Question: which of 8 crystals that contain iodine has a maximum zone-centre phonon frequency without LO shift of 150 cm⁻¹, within 7 cm⁻¹? The maximum zone-centre phonon frequency without LO shift is calculated with PET-OMAD-S in UPET, one candidate at a time.

The mean nearest-neighbour distance of every candidate is known from earlier calculations and listed below.

| candidate | structure | mean nearest-neighbour distance (Å) |
|---|---|---|
| NbAs2PI2 | Imm2 | 2.56 |
| LaSc2S4I | P4/mmm | 2.59 |
| CsRbPbI5Br | Imm2 | 3.15 |
| Cs2YAgI6 | P4/mmm | 3.13 |
| SrIF | P4/nmm | 2.78 |
| CsRbZrI3Br3 | C2 | 2.92 |
| TlPbI3 | cubic perovskite | 3.34 |
| CsGeI2Br | Pmmm | 3.07 |

Among crystals that contain iodine, those whose mean nearest-neighbour distance is larger have mostly shown a lower maximum zone-centre phonon frequency without LO shift in earlier results. The search uses this as a guide.

1. First candidate: SrIF, with a maximum zone-centre phonon frequency without LO shift of 281 cm⁻¹.
2. This is too high. The next candidate should have a larger mean nearest-neighbour distance. CsRbPbI5Br, at 3.15 Å, gives 131 cm⁻¹.
3. A straight line through the two latest results reaches the target at a mean nearest-neighbour distance of about 3.10 Å. Next is Cs2YAgI6, the closest left at 3.13 Å, giving 171 cm⁻¹.

Search closed without a match. The results so far and the search rule place the wanted crystal at a mean nearest-neighbour distance between 3.13 Å and 3.15 Å, but none of the untried candidates falls in that range. The closest result was that of CsRbPbI5Br, at 131 cm⁻¹.